Finding the biaxial strain in the (0001) plane that gives MoSn2 (P6_222) the wanted strain normal to the plane

Our question is this: which biaxial strain in the (0001) plane brings the strain normal to the plane of MoSn2 (P6_222) to 0.572 %, to within 0.100 %? To find out, we run calculations with PBEsol in the unnamed code. The available settings are -1.6, -0.8, +0.8 and +1.6 %, and runs can only be done at these values.

At +1.6 %, the first calculation gives -0.979 %. The current result is too low. We can use what we know, namely that a crystal that is stretched in a plane usually gets thinner across it, to pick +0.8 % as the next setting. It gives -0.494 %. If we draw a straight line through the last two results, it hits the target at about -0.96 %. We run the nearest available setting, -0.8 %, and get 0.515 %. The run at -0.8 % gives 0.515 %, which meets the target. We can stop here, after three runs.